Progress on adjusting strain along [001] under uniaxial stress to bring the maximum zone-centre phonon frequency without LO shift of Ge (diamond) to a target value

Using PBE in GPAW 26.7.0, we search for the strain along [001] under uniaxial stress that brings the maximum zone-centre phonon frequency without LO shift of Ge (diamond) to 271.74 cm⁻¹, accepting any result within 0.50 cm⁻¹. Only the settings -2, -1, 0, +1 and +2 % are available for runs.

The search begins at -1 %, with a result of 277.17 cm⁻¹.

Too high, and with one run we do not know in which direction to change the setting. The second run, at +1 %, gives 273.37 cm⁻¹.

Taking a straight line through the last two runs, we expect the target near +1.9 %. The run at +2 %, the nearest setting available, gives 271.72 cm⁻¹.

That result falls inside the tolerance, and the search ends after three runs.